For GaN (wurtzite), the thickness of a film with (10-10) faces is sought that brings the surface energy to 1.404 J/m², within 0.008 J/m², using PBE calculations in Quantum ESPRESSO. Only the settings 5.6, 8.4, 11.2 and 13.9 Å can be computed.

Starting at 8.4 Å, the value is 1.533 J/m². This is too high, and a single run does not show which way to go. A second run at 5.6 Å gives 1.403 J/m². The result lies close enough to 1.404 J/m², within the tolerance, and the search is complete.